## Finding the pressure that gives FeC5O5 (C2/c) a chosen minimum direct gap

The aim here is a minimum direct gap of 6.74 eV for FeC5O5 (C2/c), to within 0.02 eV, by adjusting the pressure. Each trial is a calculation with DD-PBE0 in VASP. The crystal structures used here had been relaxed beforehand with a different method, HSE06+D3. It helps to keep in mind that the calculations cover just 0, 0.5, 1 and 1.5 GPa, and nothing beyond these settings.

The search opens at 0 GPa, with a result of 6.91 eV.

The first run already used a setting at one end of the available range, and its result came out too high. That leaves only settings on one side to try, so the next run uses 1 GPa. It gives 6.63 eV.

A linear estimate from the last two runs puts the target near 0.61 GPa. The nearest setting we can use is 0.5 GPa, and it yields 6.74 eV.

This is close enough to the target of 6.74 eV, so the search stops after three runs.